## The pressure needed for a given volume per atom of Li6AlIn5 (P3m1)

Calculations with PET-OMAD-S in UPET are used to find at which pressure the volume per atom of Li6AlIn5 (P3m1) equals 17.7 Å³, within 0.1 Å³. Calculations are available only at 0, 2.5, 5 and 10 GPa.

The search begins at 0 GPa, which gives 18.7 Å³. So far the value is too high. It is known that pressure lowers the volume per atom, and this points to 5 GPa as the next setting. The calculation there gives 16.9 Å³.

The last two runs, joined by a straight line, point to about 2.8 GPa. The nearest setting on offer is 2.5 GPa. It gives 17.7 Å³. The result is within the tolerance, and with that the search is complete after three runs.